**Finding the strain along [001] under uniaxial stress that gives Al3Ga2InN6 (Cm) a target minimum direct gap**

The minimum direct gap of Al3Ga2InN6 (Cm) depends on the strain along [001] under uniaxial stress, and the task is to find the setting at which it equals 2.507 eV within 0.006 eV. All calculations use r2SCAN in VASP 6.6.1. It should be kept in mind that the runs are restricted to the settings -0.5, 0, +0.5 and +1 %.

The search begins at 0 %, where the result is 2.474 eV. The value lies below the target. Since one run alone does not indicate the direction to take, a second calculation is done at +0.5 %, which gives 2.436 eV. Drawing a straight line through the last two runs places the target near -0.43 %. The closest setting that can be used is -0.5 %, and there the result is 2.511 eV. This result lies close enough to the target, so no further runs are needed.